We want to find the strain along [110] under uniaxial stress at which C (diamond) has a minimum direct gap of 5.79 eV, within 0.02 eV. To find it, we use calculations with GFN1-xTB, carried out in tblite 0.8.0. Calculations are available only at the following settings: -1.5, -1, -0.5 and 0 %.

We start at 0 % and obtain 6.04 eV. Since the first run already sat at one end of the range of settings and its value was too high, the remaining candidates all lie on one side of it. Of these, -0.5 % comes next, and it gives 5.95 eV. From a straight line through the two most recent results, the target lies at about -1.39 %. So the next run is at -1.5 %, the nearest available setting. It gives 5.75 eV. Since the target falls between the values at -1.5 % and -0.5 %, we try -1 %, which lies between them, and obtain 5.85 eV. The target of 5.79 eV lies between the results for -1.5 % and -1 %, which are neighbouring settings, but neither result is within the tolerance. The closer of the two is -1.5 %, at 5.75 eV. A straight line between the two results reaches the target at about -1.30 %.